Out of 10 crystals of space group C222, one with a band gap of 1.92 eV is wanted, within 0.20 eV. The band gap of each candidate is calculated separately, with r2SCAN in GPAW 26.7.0. The calculations were performed on crystal structures previously relaxed with PBE. Below is a table of the candidates and their known mean atomic mass.

```
candidate  mean atomic mass (u)
Zr2GeO6                    39.0
ZrHf3O8                    62.9
Zr2HfNbS8                  59.2
V2WGe6                     80.2
Hf2GeO6                    58.4
Ta2NbSi6                   69.3
Nb2WGe6                    89.5
Zr2HfTiS8                  55.4
ZrSi3O8                    25.3
Ta2WGe6                   109.1
```

Since earlier results for crystals of space group C222 mostly pair a higher mean atomic mass with a smaller band gap, the mean atomic mass of each candidate serves as a guide to its band gap. Starting with Zr2HfNbS8, the calculated band gap is 0.00 eV. This is too low, so the next candidate has a lower mean atomic mass: Zr2GeO6, whose mean atomic mass is 39.0 u. It gives 5.02 eV. From the last two results, a straight line reaches the target at a mean atomic mass of roughly 51.5 u. The remaining candidate closest to this is Zr2HfTiS8, at 55.4 u, and it gives 0.38 eV. The search stops here. Based on the results collected and the rule used for the search, the crystal we are looking for should have a mean atomic mass between 39.0 u and 55.4 u, but no candidate that has not yet been tried lies in that interval. The nearest value found was 0.38 eV, for Zr2HfTiS8.